# Adjustment of thickness of a film with (001) faces to a target density of states near the Fermi level in WSi2 (I4/mmm)

The target is a density of states near the Fermi level of 1.2 states/eV per atom for WSi2 (I4/mmm), with a tolerance of 0.1 states/eV per atom. The thickness of a film with (001) faces is varied between runs, each calculated with optB86b-vdW in VASP. At settings other than 3.9, 7.8, 11.7 and 15.6 Å, no runs could be done.

The search begins at 7.8 Å, where the result is 0.6 states/eV per atom. As the value is too low and its dependence on the setting is not yet known, a second calculation is performed at 3.9 Å. It yields 1.1 states/eV per atom. The deviation from the target is now within the tolerance, and the search is concluded.